The goal is a crystal with a mean nearest-neighbour distance of 2.302 Å, within 0.040 Å, from a pool of 14 crystals of three elements. Calculations with vdW-DF3-opt2, run in Quantum ESPRESSO 7.5, check the candidates one by one. For each candidate, the table below gives its mean atomic mass, which is known beforehand.

```
candidate,structure,mean atomic mass (u)
Cd3Te2Se,P-3m1,111.9
TiNi6Si4,P-6m2,46.6
ZrSi5N8,I-4,24.6
GaAgSe2,P-4m2,83.9
SrTiO3,I4/mcm,36.7
ZrSeS,P1,67.4
Ca2Ti2O5,P4/mmm,28.4
VPdPt,Pmmm,117.5
B2AsN,P-4m2,27.6
NaGaS2,I-42d,39.2
KGaS2,I-42d,43.2
AgAu2Sn,P4/mmm,155.1
GaAuS2,I-42d,82.7
ZnNiSb,half-Heusler,81.9
```

The search is guided by earlier results for crystals of three elements, in which a higher mean atomic mass usually came with a larger mean nearest-neighbour distance. First up is VPdPt, which gives 2.679 Å. The result is too high. Aiming lower, we pick a candidate with a lower mean atomic mass, namely ZnNiSb with 81.9 u, and obtain 2.556 Å. The result lies above the target. We move to a crystal with a lower mean atomic mass, TiNi6Si4 (46.6 u), and get 2.289 Å. The value lies within the tolerance, which makes this crystal the answer to the search.